Among 11 crystals of three elements, one is sought whose effective hole mass equals 0.99 mₑ to within 0.08 mₑ. Candidates are calculated in turn with LAK, using VASP 6.6.1.

For each of the candidates, the minimum direct gap is already known from previous calculations and is shown below.

```
candidate         structure  minimum direct gap (eV)
CsCaBr3    cubic perovskite                     5.46
In2BP3                I-4m2                     0.87
TiNiSi         half-Heusler                     1.72
HfTiO4                 R-3m                     2.33
AlInAs2               P-4m2                     1.35
AlIn3As4                 Pm                     0.73
YNbO4                  Cmmm                     2.86
TiSn3O8               I-42m                     2.96
Al2SbAs                 R3m                     1.01
AlGa6Sb7               Imm2                     0.36
Al3As2P               I-4m2                     2.53
```

Within crystals of three elements, earlier calculations show that a larger effective hole mass mostly accompanies a larger minimum direct gap. Candidates are chosen with this in mind. The first calculation concerns AlInAs2, and the result is 0.19 mₑ. The value lies below the target. The search therefore turns to YNbO4, whose minimum direct gap of 2.86 eV is larger, and obtains 2.29 mₑ. A straight line through the preceding two results points to a minimum direct gap of about 1.93 eV. The candidate nearest this value is TiNiSi (1.72 eV), for which 0.97 mₑ is obtained. The calculation for TiNiSi gives 0.97 mₑ, which satisfies the target of 0.99 mₑ. In all, three runs were made.